# GeSnO4 (I4_1md): setting density by share of Ge replaced by Si

Goal: find the share of Ge replaced by Si at which the density of GeSnO4 (I4_1md) reaches 5.994 g/cm³, within 0.030 g/cm³. Calculations with PBE in VASP. We can compute at 0, 25, 50, 75 and 100 %, and at no setting in between.

Run 1: 75 %, result 5.815 g/cm³.

Below target. One run does not show which way to go, so 50 % is tried next: 5.987 g/cm³.

The target is met within tolerance after two runs. No further runs.